The question considered is which of 10 crystals that contain nickel reaches a formation energy of -0.270 eV/atom, with a tolerance of 0.020 eV/atom. The formation energy is computed candidate by candidate, with LDA in VASP. Values of mean nearest-neighbour distance from earlier calculations are available for all candidates and are shown here.

\begin{tabular}{lr}
\hline
candidate & mean nearest-neighbour distance (Å) \\
\hline
Fe3Ni3Au2 (P2/m) & 2.53 \\
Ni4CuAuSn2 (R-3m) & 2.51 \\
Fe2Co2Ni (I4mm) & 2.37 \\
Co2Ni (CdI2 type) & 2.40 \\
Cs2TlNiF6 (Fm-3m) & 2.19 \\
HfNi5 (F-43m) & 2.43 \\
ThNi2H2 (P6/mmm) & 1.87 \\
CoNiSiGe (Pm) & 2.27 \\
CoNi4Si10 (R-3m) & 2.29 \\
NiCu (R-3m) & 2.44 \\
\hline
\end{tabular}

For crystals that contain nickel, earlier results indicate that mean nearest-neighbour distance and formation energy mostly rise together. Candidates with a larger mean nearest-neighbour distance are therefore expected to have a higher formation energy. For Fe3Ni3Au2, the first crystal calculated, the formation energy is 0.164 eV/atom. As the result exceeds the target, the next candidate should have a smaller mean nearest-neighbour distance. Co2Ni, with 2.40 Å, yields 0.005 eV/atom. On a straight line through the last two points, the target corresponds to a mean nearest-neighbour distance of approximately 2.18 Å. The nearest remaining crystal, Cs2TlNiF6 (2.19 Å), gives -2.390 eV/atom. A straight line through the last two results puts the target at a mean nearest-neighbour distance of about 2.38 Å. Of the remaining candidates, Fe2Co2Ni comes nearest (2.37 Å) and gives -0.005 eV/atom. A linear estimate from the last two results places the target near a mean nearest-neighbour distance of 2.35 Å. The closest remaining candidate is CoNi4Si10, at 2.29 Å, which yields -0.510 eV/atom. The search closes here without a result. According to the results collected and the rule used to guide the search, a crystal meeting the aim would have a mean nearest-neighbour distance from 2.29 Å to 2.37 Å, and no untried candidate lies in this range. The closest approach, -0.510 eV/atom, belongs to CoNi4Si10.